The question is at which biaxial strain in the (001) plane the density of ZrTa7C8 (I4/mmm) reaches 13.83 g/cm³, within 0.05 g/cm³. Calculations with PBEsol in VASP answer it. Calculations are available only at -2.4, -1.2, 0, +1.2 and +2.4 %.

A first calculation at 0 % yields 13.53 g/cm³.

The current value is too low. From physics, stretching a crystal usually lowers its density. The search therefore moves to −1.2 %. This run gives 13.81 g/cm³. This is within the tolerance of the target. The search stops here.